### Searching among crystals of space group C2/m for a crystal with a chosen formation energy

Target for this search: a formation energy of -0.6745 eV/atom, within 0.0700 eV/atom, among 13 crystals of space group C2/m. Candidates are calculated in turn with r2SCAN in VASP 6.6.1.

From earlier calculations, mean nearest-neighbour distance is already known for each candidate:

| candidate | mean nearest-neighbour distance (Å) |
|---|---|
| TaNb2P3 | 2.53 |
| MoPb2O5 | 1.98 |
| Cd2Pb3Te5 | 3.07 |
| Bi4PIO4 | 2.41 |
| Sc4GeO8 | 1.97 |
| LiNbSO | 2.19 |
| Hf4CN3 | 2.26 |
| NaN3 | 1.49 |
| SnPb5Te6 | 3.23 |
| Na2IrO3 | 2.12 |
| Sc3AlIn2N6 | 2.20 |
| Sn4Te2SeS | 3.00 |
| Ag3Au5Sn8 | 2.83 |

In earlier results for crystals of space group C2/m, mean nearest-neighbour distance and formation energy mostly rise together: a larger mean nearest-neighbour distance goes with a higher formation energy. This guides the choice.

The search begins with Cd2Pb3Te5, which gives -0.4530 eV/atom. Too high. Next is Sn4Te2SeS, whose mean nearest-neighbour distance of 3.00 Å is smaller, with a result of -0.3165 eV/atom. This moved away from the target. Clearly mean nearest-neighbour distance is not the only factor, as Sn4Te2SeS shows, and the search continues. Since the result is too high, Ag3Au5Sn8 is chosen next for its smaller mean nearest-neighbour distance of 2.83 Å, and it gives -0.0601 eV/atom. Contrary to the rule of thumb, the value for Ag3Au5Sn8 lies further off, so mean nearest-neighbour distance does not settle everything. The search goes on from here. Since the result is above the target, TaNb2P3 is chosen next for its smaller mean nearest-neighbour distance of 2.53 Å. Its result is -0.6574 eV/atom. The search is complete after four runs, since this crystal meets the target.